This study addressed the biaxial strain in the (0001) plane required for a band gap of 7.29 eV in LuF3 (P-3m1), within 0.02 eV. The band gap was calculated with PBE using VASP 6.6.1. Only the settings -1.2, 0, +1.2 and +2.4 % were available for the calculations.

A first calculation was performed at 0 % and yielded 7.45 eV. The first value was too high. To find the direction of change, a run at +1.2 % was added, yielding 7.34 eV. Continuing in the same direction beyond the last setting, a run at +2.4 % gave 7.22 eV. No setting satisfied the tolerance. The target of 7.29 eV fell between the results for +1.2 % and +2.4 %, which are neighbours among the available settings. +1.2 % gave the nearest value, 7.34 eV. A straight-line interpolation between the two results reached the target at about +1.7 %.